**Screening crystals of space group Fm-3m that contain oxygen for a target longitudinal speed of sound**

Among 9 crystals of space group Fm-3m that contain oxygen, the search looks for one whose longitudinal speed of sound comes to 5.273 km/s, give or take 0.060 km/s, calculating candidates one by one with MACE-MPA-0 in MACE. The table below lists the mean atomic mass of each candidate, which is already known.

| candidate | mean atomic mass (u) |
|---|---|
| Ba2GaOsO6 | 63.1 |
| Ba2LaNbO6 | 60.2 |
| Ba2ScNbO6 | 50.9 |
| La2AlFeO6 | 45.7 |
| Ba2YNbO6 | 55.2 |
| Ba2AlOsO6 | 58.8 |
| Ca2GaOsO6 | 43.6 |
| Ba2NaBrO6 | 47.4 |
| CaGe2PbO6 | 48.9 |

Among crystals of space group Fm-3m that contain oxygen, the mean atomic mass and the longitudinal speed of sound tend to move in opposite directions in earlier results, so a higher mean atomic mass points to a lower longitudinal speed of sound. This helps decide where to look.

The first candidate is La2AlFeO6, and its longitudinal speed of sound comes out at 6.684 km/s. Since the value is above the target, the search moves to a crystal with a higher mean atomic mass, namely Ba2LaNbO6 (60.2 u), which gives 5.352 km/s. Joining the last two results with a straight line points to a mean atomic mass of about 61.1 u. Among those still untried, Ba2GaOsO6 (63.1 u) is nearest, and its result is 5.275 km/s. With that, the target of 5.273 km/s is met within the tolerance, and the search has found its crystal after three runs.